Which of 12 crystals that contain niobium has a maximum zone-centre phonon frequency without LO shift of 353 cm⁻¹, within 20 cm⁻¹? The maximum zone-centre phonon frequency without LO shift is calculated with PET-OMAD-S in UPET 0.3.1, one candidate at a time.

Known values of the mean nearest-neighbour distance, from earlier calculations, are listed for each candidate below.

```
candidate           mean nearest-neighbour distance (Å)
TaNbC2 (P4/nmm)                                  2.2023
Nb6AlPt (Pm-3)                                   2.6438
ZrNbC2 (R-3m)                                    2.2590
Li2Nb3TeS6 (Amm2)                                2.4717
NbZn3 (Cu3Au type)                               2.7422
Ta2NbW2C5 (C2/m)                                 2.1682
ZrTi2NbSi8 (Pm)                                  2.5064
NbPd2 (Immm)                                     2.7743
NbCu (NiAs type)                                 2.4836
Nb2MoCN2 (P3m1)                                  2.1547
NbO (Pm-3m)                                      2.0966
HfNb2C3 (C2/m)                                   2.2309
```

Previous results for crystals that contain niobium suggest a link: a larger mean nearest-neighbour distance mostly comes with a lower maximum zone-centre phonon frequency without LO shift. The choice of candidates follows this.

The search starts with Ta2NbW2C5, which gives 690 cm⁻¹. Since the value is too high, Nb6AlPt is chosen next for its larger mean nearest-neighbour distance, 2.6438 Å. It gives 275 cm⁻¹. The last two results, on a straight line, point to a mean nearest-neighbour distance of about 2.5544 Å. Among those left, ZrTi2NbSi8 is closest with 2.5064 Å. Its result is 451 cm⁻¹. Given the rule of the search and the results of three runs, the wanted mean nearest-neighbour distance should be between 2.5064 Å and 2.6438 Å. No candidate that has not yet been tried has a value in that span, so the search ends without a match. The best result was 275 cm⁻¹, for Nb6AlPt.